At what biaxial strain in the (10-10) plane does the minimum direct gap of ZnCdTeSe (P3m1) reach 1.574 eV, within 0.007 eV? We answer this with calculations using HSE06 in VASP. A relaxation with PBE preceded these calculations and provided the crystal structures. Only the following settings are available for runs: -1.5, 0, +1.5 and +3 %.

We begin at 0 % and obtain 1.555 eV. This is too low, and one run cannot tell us which way to go. A second run at +3 % gives 1.232 eV. We moved away from the target, so the next run is at −1.5 %, on the opposite side. It gives 1.572 eV. The value falls within the tolerance, so no further runs are needed. In all, the search took three runs.

It helps to see all the runs together. The table gives them in the order in which they were done.

| strain (%) | minimum direct gap (eV) |
|---|---|
| 0 | 1.555 |
| 3 | 1.232 |
| −1.5 | 1.572 |